For WMoTe4 (P-3m1), the question is which strain along [0001] under uniaxial stress gives a band gap of 0.726 eV within 0.001 eV. Each run is a rev-vdW-DF2 calculation in VASP. Calculations are available only at -2, -1, 0, +1 and +2 %.

The first run, at -1 %, gives 0.675 eV. This is too low, and one run does not show which way to go, so a second run is made at 0 %. It gives 0.726 eV. This value is close enough to 0.726 eV, so no further runs are needed. Total: two runs.